## Search among crystals of space group P3m1 for a target elastic constant C12

Candidates are taken from 10 crystals of space group P3m1 and calculated one by one with LAMMPS 22 Jul 2025 at the EAM level, until one has an elastic constant C12 within 2.00 GPa of 94.74 GPa. Table: mean nearest-neighbour distance per candidate, from earlier calculations.

| candidate | mean nearest-neighbour distance (Å) |
|---|---|
| Al3CuAg | 2.610 |
| NiCu3Pt | 2.390 |
| Al3Cu4Ag3 | 2.690 |
| FeCo4Ni | 2.505 |
| CoCu2Ag | 2.571 |
| Co2Ni3Pd | 2.503 |
| FeCoPt | 2.528 |
| CoNi2Pd | 2.516 |
| Ti2TaCo8Mo | 2.510 |
| CoNi4Cu2Pt | 2.503 |

Trend used for selection, valid for crystals of space group P3m1: a larger mean nearest-neighbour distance usually goes with a lower elastic constant C12, according to earlier results. The search starts with Ti2TaCo8Mo, which gives 127.47 GPa. This is too high, so a crystal with a larger mean nearest-neighbour distance is next: Al3CuAg, with 2.610 Å. It gives 94.14 GPa. The crystal sought has been found, after two runs.